**Finding the strain along [0001] under uniaxial stress that gives K3NaCr2O8 (P-3m1) a wanted birefringence**

Our aim is to tune the strain along [0001] under uniaxial stress until the birefringence of K3NaCr2O8 (P-3m1) equals 0.002 within 0.001, with every step computed using PBEsol in VASP. Runs can be made at 0, +1, +2 and +3 %, but not at values in between or beyond these.

At 0 %, the initial run gives a value of 0.012. An extreme setting was used for the first run, and the value it produced is too high. This leaves settings on one side only, and the natural next step is +1 %. That run gives 0.009. A linear estimate from the last two runs places the target at roughly +3.3 %, so the next run is at the nearest available setting, +3 %. It gives 0.002. This lies within the tolerance of the target, so the search ends here.